### Setting pressure so that AgPtRu2 (P3m1) has the wanted lattice parameter c

Search over pressure for AgPtRu2 (P3m1): the lattice parameter c should come to 26.847 Å within 0.020 Å. Calculations: PBEsol, Quantum ESPRESSO. Runs are limited to 0, 4, 8 and 12 GPa.

Run 1 at 8 GPa yields 26.692 Å.

The last result is too low, and pressure usually shortens the lattice parameters. The next run therefore uses 4 GPa and gives 26.846 Å. That lies close enough to the target of 26.847 Å, and the search stops here after two runs.